Task: find the strain along [111] under uniaxial stress at which the density of Hf4CoIr3Sb4 (P-43m) reaches 12.518 g/cm³, within 0.020 g/cm³. Each trial is an r2SCAN calculation in VASP 6.6.1. Runs can only be set up at the following settings: -3, -1.5, 0, +1.5 and +3 %.

Starting at 0 %, the result is 12.599 g/cm³. So far the result is too high, and it is known that stretching a crystal usually lowers its density. The search therefore continues with +1.5 % and obtains 12.518 g/cm³. That is close enough to 12.518 g/cm³ to lie within the tolerance, so the search stops after two runs.